We look for the biaxial strain in the (10-10) plane at which Al11InO17 (P6_3/mmc) has a maximum zone-centre phonon frequency without LO shift of 935 cm⁻¹. A deviation of up to 7 cm⁻¹ is accepted. Each run is a PBEsol calculation with the unnamed plane-wave code. Runs are only possible at -1, 0, +1 and +2 %.

The first run, at +1 %, gives 985 cm⁻¹.

We are above the target. With one point the direction is unclear, so the next run is at 0 %. It yields 1029 cm⁻¹.

A straight line through the last two runs reaches the target at about +2.1 %. The nearest available setting is +2 %, which gives 939 cm⁻¹.

That is close enough to 935 cm⁻¹. We stop after three runs.